Finding the share of As replaced by P that gives Ca3AsN (Pnma) a target band gap

The question addressed here is what share of As replaced by P gives Ca3AsN (Pnma) a band gap of 1.58 eV, to within 0.02 eV. Each step is a calculation with mBJ, carried out in VASP. All structures were relaxed with PBEsol in an earlier step, and were not relaxed again for these calculations. The available settings are limited to 0, 25, 50, 75 and 100 %.

Run 1 is at 75 % and gives 1.90 eV. Too high so far. To establish the direction, a second point is taken at 100 %, which yields 1.98 eV. The last step went the wrong way, so the next run is at 50 %, on the other side. It gives 1.82 eV. Moving further in the same direction, to 25 %, gives 1.70 eV. From a linear estimate the target should lie at roughly 0 %. The run is made at 0 %, the closest available setting, and returns 1.59 eV. As this is close enough to the target of 1.58 eV, no further runs were needed.